This section identifies which of 9 crystals of three elements has a refractive index at 589 nm with excitons of 2.432, within 0.030. The refractive index at 589 nm with excitons is calculated for one candidate at a time with G0W0+BSE in VASP 6.6.1. The crystal structures were relaxed beforehand with PBEsol.

For each candidate, the mean atomic mass is available in advance:

```
candidate        mean atomic mass (u)
Si3SnO8 (Cmmm)                  27.58
NbCu3S4 (P-43m)                 51.47
AlAgS2 (I-42d)                  49.74
Ca2MgS3 (Immm)                  33.44
Ca2MgO3 (Immm)                  25.41
LiGaO2 (R-3m)                   27.17
SiC2N4 (Pn-3m)                  15.45
ZrSi5N8 (I-4)                   24.55
ScCrO3 (R3c)                    28.99
```

Earlier calculations on crystals of three elements indicate that mean atomic mass and refractive index at 589 nm with excitons mostly rise together: a higher mean atomic mass usually accompanies a higher refractive index at 589 nm with excitons. The candidates are chosen accordingly.

For the first candidate, NbCu3S4, the calculation gives 2.846.

This is too high, so a crystal with a lower mean atomic mass is taken next: Ca2MgS3, whose mean atomic mass is 33.44 u. It gives 2.263.

Since the result is too low, AlAgS2 is chosen next for its higher mean atomic mass (49.74 u). Its calculation yields 2.493.

The search ended without a match. The results so far and the rule that guided the search place the wanted crystal at a mean atomic mass between 33.44 u and 49.74 u, but none of the untried candidates lies in that range. The closest result was that of AlAgS2, at 2.493.